## Finding the biaxial strain in the (0001) plane that gives Al2SeS (P-6m2) a chosen band gap

This section searches for the biaxial strain in the (0001) plane that brings the band gap of Al2SeS (P-6m2) to 2.751 eV, to within 0.010 eV, using PBEsol0 calculations in VASP 6.6.1. The crystal structures had been relaxed with PBE+D3(BJ) before these calculations. The choice is limited to -1.6, -0.8, 0, +0.8 and +1.6 %, since these are the only settings at which runs can be made.

A first run is made at +0.8 %. It gives 2.583 eV.

This is too low. With only one run, the direction is not yet known, so a second run is made at 0 %. It gives 2.637 eV.

A linear estimate from the last two results places the target near -1.69 %, so the next run is at -1.6 %, the closest setting. It gives 2.745 eV.

This is within the tolerance of the target, so the search ends after three runs.